Which of 12 films with (11-20) faces that contain nitrogen has a minimum direct gap of 3.773 eV, within a tolerance of 0.040 eV? To answer this, the minimum direct gap is computed for each candidate in turn with LDA in VASP. The mean nearest-neighbour distances of the candidates are known from previous calculations and are given below.

```
candidate             crystal structure                   film  mean nearest-neighbour distance (Å)
In3As2N(11-20)                     P3m1                  8.0 Å                               2.3462
Sc2InN3(11-20)                     P3m1                  3.4 Å                               1.9863
AlInSbN(11-20)                      R3m                  3.8 Å                               2.0607
Al2Ga2In2As5N(11-20)                  –  8 Å, N at the surface                               2.2783
InAlN2(11-20)                      P3m1                  6.6 Å                               1.8900
AlGaPN(11-20)                      P3m1                  8.6 Å                               2.0157
ScAlN2(11-20)                     P-6m2                  3.5 Å                               1.9208
ZnSiN2(11-20)                       R3m                  9.1 Å                               1.7493
GaAlN2(11-20)                      P3m1                  4.7 Å                               1.8328
BN(11-20)                      wurtzite                  5.1 Å                               1.4536
GaInAsN(11-20)                     P3m1                  7.1 Å                               2.1337
B2PN(11-20)                         R3m                  5.8 Å                               1.5633
```

For films with (11-20) faces that contain nitrogen, the minimum direct gap has been found in most cases to decrease as the mean nearest-neighbour distance increases, which informs the selection of the next candidate.

For AlInSbN(11-20), the first candidate, the minimum direct gap is found to be 1.612 eV. This result is too low, so a crystal with a smaller mean nearest-neighbour distance is taken next: BN(11-20), whose mean nearest-neighbour distance is 1.4536 Å. It gives 3.794 eV. This crystal is therefore the one sought, and the search concludes.